Which of 16 crystals of three elements has a transverse speed of sound of 5.1 km/s, to within 0.1 km/s? To answer this, the transverse speed of sound is calculated candidate by candidate with r2SCAN, using VASP 6.6.1. The table below gives, for each candidate, the mean nearest-neighbour distance obtained in earlier calculations.

| candidate | structure | mean nearest-neighbour distance (Å) |
|---|---|---|
| Ca3SiO | Pm-3m | 2.5485 |
| GaBN2 | P-4m2 | 1.7085 |
| RbMgBi | P4/nmm | 3.2585 |
| InNiBi | half-Heusler | 2.7645 |
| Mg3GaN | Pm-3m | 2.3017 |
| Al2PN | P-4m2 | 2.0607 |
| HfNiSn | half-Heusler | 2.6280 |
| HfWSi | P3m1 | 2.5445 |
| Nb6BiSb | Pm-3 | 2.7103 |
| TiTaRu2 | Heusler | 2.6983 |
| TaAl10W | P312 | 2.7497 |
| Cd2HgSe3 | P3m1 | 2.6636 |
| InB3N4 | P-43m | 1.7110 |
| Sr3MgO4 | Pm-3m | 2.5067 |
| Ni3PtSi8 | Pm-3m | 2.3587 |
| SrCaO2 | P-3m1 | 2.4885 |

In earlier results for crystals of three elements, those with a larger mean nearest-neighbour distance have mostly shown a lower transverse speed of sound, and the selection of candidates relies on this.

We begin with TiTaRu2, and the calculation gives 2.7 km/s.

This is too low, so the next candidate should have a smaller mean nearest-neighbour distance. We choose Al2PN, whose mean nearest-neighbour distance is 2.0607 Å, and obtain 5.1 km/s.

The crystal therefore matches the target within the tolerance and is the one the search was looking for.